Calculations with MACE-MPA-0 in MACE were used to find, among 9 crystals that contain sulfur, one whose elastic constant C33 is 137.6 GPa, within 3.0 GPa. One candidate was calculated at a time.

The table below gives the volume per atom for each candidate, as obtained in earlier calculations.

| candidate | volume per atom (Å³) |
|---|---|
| Ga2CS (R3m) | 15.93 |
| Pb4Te2SeS (P3m1) | 40.25 |
| LiNdSO (P4/nmm) | 16.91 |
| Pb4Te2SeS (P4/mmm) | 32.40 |
| LaCoPS (P4/nmm) | 18.26 |
| LiGdSO (P4/nmm) | 16.39 |
| Mg3HgTe2SeS (P3m1) | 30.49 |
| ScAl2InS6 (R3) | 19.64 |
| ZnCu3S4 (P3m1) | 18.58 |

Among crystals that contain sulfur, earlier results indicate that the elastic constant C33 is mostly lower where the volume per atom is larger. This served as a guide in the search.

First, ZnCu3S4 was calculated, with a result of 121.2 GPa.

Too low, so the search moved to a smaller volume per atom, choosing Ga2CS at 15.93 Å³. It gave 138.8 GPa.

This lies within the tolerance, and the search was stopped after two runs, with this crystal as the result.